At which pressure does the volume per atom of Ba2TaBiO6 (R-3) reach 14.51 Å³, within 0.06 Å³? We answer this with PBEsol calculations in SIESTA. The choice is limited to 0, 3, 6, 9 and 12 GPa, the only settings at which runs can be made.

The search begins at 0 GPa, which gives 15.72 Å³. So far the result is too high. We know that pressure lowers the volume per atom, so we move to 6 GPa and get 15.07 Å³.

Draw a straight line through the last two results: it hits the target near 11.2 GPa. The nearest setting we can use is 12 GPa, and it gives 14.55 Å³. The result is within the tolerance, so no more runs are needed. The search took three runs.